For VW2Si6 (Immm), the pressure giving a density of 8.439 g/cm³, with a tolerance of 0.030 g/cm³, was searched for. The calculations were carried out at the PET-OMAD-S level using UPET 0.3.1. The accessible settings are restricted to 0, 4, 8, 12 and 16 GPa, and no runs are possible at any other value.

The first run, at 0 GPa, gave 8.269 g/cm³. A value that is too low has been obtained up to this point. Since pressure raises the density, the setting 8 GPa is selected next, and the result is 8.579 g/cm³. According to a straight line through the last two runs, the target lies at about 4.4 GPa. The closest setting available, 4 GPa, gave 8.429 g/cm³. The tolerance is met, and the search is concluded with three runs in total.

A record of the runs, in the order in which they were made, is given below.

| pressure (GPa) | density (g/cm³) |
|---|---|
| 0 | 8.269 |
| 8 | 8.579 |
| 4 | 8.429 |